Matching a required density of states near the Fermi level within a set of crystals that contain barium

This search targets a density of states near the Fermi level of 0.850 states/eV per atom (within 0.020 states/eV per atom) among 9 crystals that contain barium. I calculate candidates one by one with PBEsol in GPAW.

The table gives the mean nearest-neighbour distance of every candidate, as obtained in earlier calculations.

```
candidate         structure  mean nearest-neighbour distance (Å)
BaMg2Ge2             I4/mmm                                2.857
BaMg4                I4/mmm                                3.164
BaZn2AsP               P4mm                                2.595
Ba2Cu2SbP             P-6m2                                2.784
BaNbMnSb2             I-4m2                                2.880
BaGe                   Cmcm                                3.013
Ba2VGeS6              P-3m1                                2.573
BaPbO3     cubic perovskite                                2.317
Ba2PdO3                Immm                                2.243
```

For crystals that contain barium, earlier results indicate that the density of states near the Fermi level is mostly higher where the mean nearest-neighbour distance is larger. This guides my choice. The first candidate is BaGe, for which I obtain 0.338 states/eV per atom. The value lies below the target, so I select BaMg4, with a larger mean nearest-neighbour distance of 3.164 Å. I find 0.843 states/eV per atom. I therefore take this crystal as the one I was looking for, since its result meets the target within the tolerance. In total I made two runs.